Search for the biaxial strain in the (001) plane at which ZnSiN2 (Pna2_1) reaches a given band gap

At which biaxial strain in the (001) plane does the band gap of ZnSiN2 (Pna2_1) reach 3.47 eV, within 0.01 eV? Calculations with PBEsol+D3 in SIESTA answer this. The available settings are -0.5, 0, +0.5 and +1 %. Runs at other settings are not possible.

Starting at 0 %, the result is 3.64 eV.

This is too high, and one run does not show which way to go, so a second run is made at +0.5 %. It gives 3.56 eV.

The last two runs give a linear estimate of about +1.06 %, so the next run is at +1 %, the nearest available setting. It gives 3.47 eV.

This is within the tolerance, so the search ends.

All runs from the steps above are collected here in the order of execution.

| strain (%) | band gap (eV) |
|---|---|
| 0 | 3.64 |
| 0.5 | 3.56 |
| 1 | 3.47 |